Which of these 13 crystals that contain vanadium has an effective electron mass of 1.58 mₑ, within 0.08 mₑ? I calculated the effective electron mass with r2SCAN in VASP 6.6.1, one candidate at a time.

For each candidate, the minimum direct gap from earlier calculations is as follows.

```
candidate,structure,minimum direct gap (eV)
Rb2LiVS4,Fddd,1.86
VIrSi,half-Heusler,1.26
VCu3SeS3,R3m,1.48
Nb2VSbO10,Pm,1.44
Ta3VO10,Pm,1.87
V2GaInO8,P-1,2.26
YVO4,I4_1/amd,3.30
VBiSe4,Cmcm,0.74
Na3V6N11,P4bm,1.40
K2VAgS4,Fddd,1.64
VCu3Se4,P-43m,1.35
VInO4,Cmmm,0.91
Cs2CaV4O12,P4/mmm,2.82
```

For crystals that contain vanadium, earlier results point to a pattern: a larger minimum direct gap usually comes with a larger effective electron mass. That is what I went by here. First candidate: V2GaInO8, with 2.66 mₑ. That is too high, so next is a crystal with a smaller minimum direct gap: VCu3SeS3, with 1.48 eV. It gives 1.76 mₑ. By a straight line through the two latest results, the target lies near a minimum direct gap of 1.32 eV. So next is VCu3Se4, at 1.35 eV: 1.64 mₑ. This is the crystal I was looking for, so the search ends here.